Search for a target ionisation energy among films that contain gallium

Which of 14 films that contain gallium has an ionisation energy of 5.08 eV, within 0.09 eV? The ionisation energy is calculated for one candidate at a time with r2SCAN in VASP 6.6.1. From earlier calculations, the candidates have the following band gaps.

```json
[
  {"candidate": "Al2Ga2GeO8(001)", "crystal structure": "C2/m", "film": "7.6 Å", "band gap (eV)": 1.969},
  {"candidate": "AlGa4As5(100)", "crystal structure": "Imm2", "film": "4.0 Å", "band gap (eV)": 1.994},
  {"candidate": "LiGaO2(010)", "crystal structure": "Pna2_1", "film": "9.6 Å", "band gap (eV)": 3.361},
  {"candidate": "AlGaIn2P4(010)", "crystal structure": "Cm", "film": "4.0 Å", "band gap (eV)": 2.252},
  {"candidate": "Ga5As3P2(100)", "crystal structure": "Imm2", "film": "3.9 Å", "band gap (eV)": 2.011},
  {"candidate": "GaInAg2Se4(100)", "crystal structure": "I-4", "film": "15.0 Å", "band gap (eV)": 0.656},
  {"candidate": "AlGa2B3N6(010)", "crystal structure": "Cm", "film": "4.3 Å", "band gap (eV)": 1.116},
  {"candidate": "Ga3In3Sb2As4(010)", "crystal structure": "Cm", "film": "6.4 Å", "band gap (eV)": 0.282},
  {"candidate": "Ga3InSb2As2(11-20)", "crystal structure": "P3m1", "film": "8.6 Å", "band gap (eV)": 1.285},
  {"candidate": "GaInF6(11-20)", "crystal structure": "R-3", "film": "7.8 Å", "band gap (eV)": 4.238},
  {"candidate": "ScGaN2(10-10)", "crystal structure": "R-3m", "film": "3.6 Å", "band gap (eV)": 1.120},
  {"candidate": "Ga2AsN(100)", "crystal structure": "Pmn2_1", "film": "7.1 Å", "band gap (eV)": 1.571},
  {"candidate": "GaB2N3(100)", "crystal structure": "Imm2", "film": "5.4 Å", "band gap (eV)": 2.741},
  {"candidate": "GaTlTe2(100)", "crystal structure": "I4/mcm", "film": "8.4 Å", "band gap (eV)": 1.118}
]
```

Earlier results for films that contain gallium show that those with a larger band gap mostly have a higher ionisation energy, which guides the choice of candidates.

AlGa4As5(100) is taken first and gives 5.56 eV.

To lower the result, Ga2AsN(100), with a smaller band gap of 1.571 eV, is calculated next: 5.47 eV.

The value is too high. Ga3InSb2As2(11-20) is calculated next, because its band gap of 1.285 eV is smaller. The result is 5.10 eV.

This crystal meets the criterion, and the search concludes after three runs.